For Rb2S (antifluorite), the biaxial strain in the (001) plane is varied until the minimum direct gap comes within 0.01 eV of 2.37 eV. All runs use PBEsol in Elk 10.4.9. The crystal structures had been relaxed with PBE before these calculations. Runs are available only at -3, -2, -1 and 0 %.

At 0 %, the first result is 2.26 eV. An extreme setting was tried first. The value it gave was too low. Only one direction is left open. With −2 %, the value is 2.34 eV. A linear estimate from the last two runs puts the target near −2.8 %. The run is made at −3 %, the closest available setting. The result is 2.38 eV. The result meets the target within the tolerance. No further runs are needed.